Calculations at the PBE level with GPAW 26.7.0 were used to find the biaxial strain in the (10-10) plane for which the volume per atom of Cs2Cd2Br3Cl3 (P-6m2) equals 35.58 Å³ to within 0.07 Å³. The search is limited to the values 0, +1, +2 and +3 %, at which calculations can be performed.

A value of 35.08 Å³ resulted from the initial run at 0 %. The value obtained so far was too low. Since stretching a crystal usually gives it more volume, the search moved to +1 %, which gave 35.57 Å³. The deviation from the target of 35.58 Å³ is smaller than the tolerance, and the search was stopped at this point.